Control of the band gap of ZnS (wurtzite) by share of Zn replaced by Mg

We determine, with PBE0@PBE in GPAW, the share of Zn replaced by Mg at which ZnS (wurtzite) attains a band gap of 4.962 eV to within 0.050 eV. Before these calculations, each structure was relaxed with PBE. Calculations are available only at 0, 12.5, 50, 87.5 and 100 %.

The run at 0 % returns 3.998 eV.

Since the first run used an end setting and fell short, the remaining candidates lie on one side only. The next run, at 50 %, gives 4.460 eV.

The step went the right way but not far enough, so 87.5 % follows. It gives 4.878 eV.

From a straight line through the last two points, the target lies near 95 %. The run at 100 %, closest to it, yields 5.109 eV.

Settings 87.5 % and 100 % are neighbours whose results enclose the target of 4.962 eV. Neither is within tolerance, so no setting qualifies. The closest result, 4.878 eV, comes from 87.5 %. A linear estimate places the target at about 92 %.